**Which of the crystals of space group Cm has the wanted minimum direct gap**

The target is a minimum direct gap of 1.6 eV, within 0.1 eV. There are 10 crystals of space group Cm to choose from. Each is calculated in turn with rSCAN in VASP.

The following table lists the candidates with their mean atomic mass, known beforehand.

| candidate | mean atomic mass (u) |
|---|---|
| In4As3P | 89.38 |
| Ta3VN4O4 | 59.48 |
| Al4As3P | 45.46 |
| Ta3NbN4O4 | 62.98 |
| AlGaIn3As3P2 | 72.79 |
| Al2GaIn2Sb5 | 96.21 |
| AlBN2 | 16.45 |
| Ga4As3P | 66.83 |
| Mg2In2CdSiO8 | 39.05 |
| Ta3BiN4O4 | 72.65 |

Earlier results for crystals of space group Cm show a trend. Those with a higher mean atomic mass mostly have a smaller minimum direct gap. We use this to guide the choice.

The search begins with Ga4As3P. Its minimum direct gap is 1.2 eV. Since the value is too low, we move to a lower mean atomic mass. The candidate is Ta3VN4O4 (59.48 u), which gives 1.6 eV. This is the crystal we were looking for. No more candidates are needed.